Target basal-plane product of resistivity and mean free path of AlCo (CsCl type) and the biaxial strain in the (001) plane that yields it

Using the unnamed code with PBEsol, we locate the biaxial strain in the (001) plane at which AlCo (CsCl type) reaches a basal-plane product of resistivity and mean free path of 16.6 ×10⁻¹⁶ Ω m² to within 0.2 ×10⁻¹⁶ Ω m². The available settings are limited to -1.6, -0.8, +0.8 and +1.6 %.

We start at +1.6 % and obtain 15.3 ×10⁻¹⁶ Ω m². Since the first run starts from the edge of the range and gives too low a value, the search can only move one way. The run with −0.8 % follows and gives 18.7 ×10⁻¹⁶ Ω m². From a straight line through the two most recent runs, the target lies at roughly +0.68 %. At +0.8 %, the closest available setting, we find 16.5 ×10⁻¹⁶ Ω m². This value is within the tolerance, which ends the search.